### On the biaxial strain in the (10-10) plane needed for a given density in Ga4PN3 (P3m1)

The question here is the biaxial strain in the (10-10) plane at which Ga4PN3 (P3m1) attains a density of 5.63 g/cm³, within 0.02 g/cm³, and it is answered by calculations with PET-OMat-S in UPET. Runs could be performed at -4.5, -3, -1.5 and 0 % and at no other settings.

At 0 %, the first run yields 5.32 g/cm³. Here the value was too low, and stretching a crystal usually lowers its density. The next setting chosen on that basis was -3 %, giving 5.54 g/cm³. On a straight line through the two latest results, the target falls at about -4.2 %, and the run at -4.5 %, the nearest available setting, gives 5.64 g/cm³. The result falls within the tolerance, which concluded the search.